The aim is to find, among 10 crystals of space group C2, one whose band gap is 1.130 eV to within 0.070 eV. Each candidate is calculated in turn with PBE, using GPAW 26.7.0. Earlier calculations give the mean nearest-neighbour distance of each candidate, listed below.

<table>
<tr><th>candidate</th><th>mean nearest-neighbour distance (Å)</th></tr>
<tr><td>W2MoSiGe5</td><td>2.63</td></tr>
<tr><td>MgGeSn2N4</td><td>2.04</td></tr>
<tr><td>SiGe7Sn2C10</td><td>2.00</td></tr>
<tr><td>Nb4AsP3</td><td>2.55</td></tr>
<tr><td>ZrTiSi3Ge</td><td>2.63</td></tr>
<tr><td>Mg10GaTl</td><td>3.09</td></tr>
<tr><td>Ge2Se3S</td><td>2.33</td></tr>
<tr><td>ZnAl2P2I2</td><td>2.44</td></tr>
<tr><td>Mg2Zn3CdO6</td><td>2.01</td></tr>
<tr><td>NaLiC2</td><td>1.80</td></tr>
</table>

Among crystals of space group C2, a larger mean nearest-neighbour distance has mostly gone with a smaller band gap in earlier results. We use that to guide the choice.

1. First up is ZrTiSi3Ge, with a band gap of 0.000 eV.
2. That is too low, so a crystal with a smaller mean nearest-neighbour distance is next: Ge2Se3S, whose mean nearest-neighbour distance is 2.33 Å. It gives 1.718 eV.
3. Drawing a straight line through the last two points, the target should sit at a mean nearest-neighbour distance near 2.43 Å. The closest remaining candidate is ZnAl2P2I2 at 2.44 Å, which gives 1.100 eV.

This crystal meets the requirement, which finishes the search after three runs.